Point defects in crystals that contain magnesium screened for a wanted maximum gap near the Fermi level

We searched 11 point defects in crystals that contain magnesium for one with a maximum gap near the Fermi level of 1.1 eV, within 0.2 eV. Each candidate was calculated in turn with r2SCAN+D3(BJ)-ATM in the unnamed plane-wave code.

We list below the distance to the site's neighbours of each candidate. The values come from earlier calculations.

| candidate | crystal structure | defect | mean distance to neighbours (Å) |
|---|---|---|---|
| Mg2SiO4 | P-3m1 | 25% In | 2.02 |
| Mg2AlAgS4 | I-42m | Cu-doped, cell of 40 atoms | 2.31 |
| MgSiO3 | Cmcm | In-doped, cell of 60 atoms | 2.07 |
| Mg5ZnO6 | Amm2 | Na-doped, cell of 48 atoms | 2.20 |
| MgB4 | Pnma | Ge-doped, cell of 40 atoms | 2.05 |
| MgZn2O3 | Pmm2 | 6.25% Ag | 2.20 |
| MgSb2O6 | P4_2/mnm | F-doped, cell of 36 atoms | 2.15 |
| Mg2ZnCdO4 | P4/mmm | Cl-doped, cell of 32 atoms | 2.44 |
| Ba2MgP2 | Ibam | S-doped, cell of 30 atoms | 2.61 |
| Mg2TaN3 | C2/m | Zr-doped, cell of 36 atoms | 2.18 |
| MgCu2GeTe4 | I-42m | Pd-doped, cell of 32 atoms | 2.62 |

We guided the choice by a trend seen in earlier results for point defects in crystals that contain magnesium. Those with a larger distance to the site's neighbours mostly show a smaller maximum gap near the Fermi level.

The first calculation, for Zr-doped Mg2TaN3, gives 1.7 eV.

To lower the result, we chose Cu-doped Mg2AlAgS4, whose distance to the site's neighbours is larger (2.31 Å). This gives 2.6 eV.

For Cu-doped Mg2AlAgS4, the value went the wrong way. The distance to the site's neighbours alone does not decide the result. To lower the result, we chose Cl-doped Mg2ZnCdO4, whose distance to the site's neighbours is larger (2.44 Å). This gives 0.9 eV.

It is therefore the crystal we were looking for. The search took three runs.